This section determines, by r2SCAN calculations in VASP, the share of C replaced by Ge that brings the longitudinal speed of sound of SiC (wurtzite) to 12.56 km/s within 0.30 km/s. Runs can be performed at 0, 33.3, 66.7, 83.3 and 100 %, and at no other setting.

At 100 % the calculation yields 6.57 km/s. With 83.3 %, the next run gives 7.03 km/s. This setting was chosen because the first run, made at the outermost available setting, gave a value below the target, which leaves settings on one side only. The change was in the correct direction but too small. Continuing to 66.7 % gives 7.68 km/s. Since the value approached the target without reaching it, the setting is moved further, to 0 %, giving 12.42 km/s. The tolerance is met, and no further runs are needed. The search took four runs.

All runs described above are listed below in the order in which they were made.

| share replaced (%) | longitudinal speed of sound (km/s) |
|---|---|
| 100 | 6.57 |
| 83.3 | 7.03 |
| 66.7 | 7.68 |
| 0 | 12.42 |